Target formation energy search in crystals of three elements

This search goes through 11 crystals of three elements, calculating the formation energy of each in turn with PBEsol in Quantum ESPRESSO, until one reaches −0.4051 eV/atom within 0.0800 eV/atom. From earlier calculations, each candidate has a known mean nearest-neighbour distance:

```
candidate           mean nearest-neighbour distance (Å)
NiAg5Sn2 (Pmmn)                                   2.804
Al2GaN3 (P3m1)                                    1.901
KClO3 (P2_1/m)                                    1.759
Sc4Se3N (Pm-3m)                                   2.602
BaNiS2 (P4/nmm)                                   2.482
Sr3Mn2O8 (R-3m)                                   1.863
Sc2AlN3 (P4/mmm)                                  2.121
MgZnO2 (I4_1/amd)                                 2.102
Mg2HgPt (P6_3/mmc)                                2.697
Ti3GaO6 (R3)                                      1.959
AlCuSe2 (R3m)                                     2.363
```

Earlier results for crystals of three elements show that those with a larger mean nearest-neighbour distance mostly have a higher formation energy. This guides the choice. With AlCuSe2 as the starting point, the result is −0.5134 eV/atom. Since the result falls short of the target, BaNiS2 follows, with a larger mean nearest-neighbour distance of 2.482 Å, and yields −1.2885 eV/atom. The result for BaNiS2 moved away from the target, against the rule of thumb, so mean nearest-neighbour distance is not all that counts. The search goes on. Since the result falls short of the target, NiAg5Sn2 follows, with a larger mean nearest-neighbour distance of 2.804 Å, and yields −0.0035 eV/atom. Drawing a straight line through the last two points suggests a mean nearest-neighbour distance of roughly 2.703 Å, so Mg2HgPt (2.697 Å) is next. It gives −0.4156 eV/atom. This crystal is the one sought, matching −0.4051 eV/atom. The search ends after four runs.